This search concerns Si2GeN4 (Cc): which biaxial strain in the (010) plane brings its strain normal to the plane to 0.56 %, within 0.06 %? Each run is a calculation with PBE in VASP. The runs are restricted to the settings -1, -0.5, +0.5 and +1 %. Intermediate values cannot be computed.

The initial run at +0.5 % gives a value of -0.29 %. It is known that a crystal that is stretched in a plane usually gets thinner across it. With the current value too low, this points to -1 % as the next setting, which gives 0.58 %. The target is 0.56 %, and this result falls within the tolerance. The search ends after two runs. An interpolation between the runs places the exact target of 0.56 % at about -0.966 %.